### Which biaxial strain in the (001) plane brings the minimum direct gap of LaLuO3 (P2_1/m) to a set value?

The task is to find the biaxial strain in the (001) plane at which LaLuO3 (P2_1/m) has a minimum direct gap of 4.032 eV, within 0.010 eV. Calculations with PBE in SIESTA provide the answer. Before these calculations, another method, PBEsol, relaxed the structures. Only the settings -1, 0, +1 and +2 % are available for runs.

Run one uses -1 % and returns 3.931 eV. Since the first run sits at an end of the available range and falls short of the target, the search continues on the one side that is left. The next run uses +1 % and gives 4.123 eV. A straight line through the last two runs reaches the target at about +0.1 %. The nearest available setting is 0 %, which gives 4.029 eV. The value is within the tolerance, and the search ends after three runs.

The following table gathers the runs described above, in the order in which they ran.

| strain (%) | minimum direct gap (eV) |
|---|---|
| -1 | 3.931 |
| 1 | 4.123 |
| 0 | 4.029 |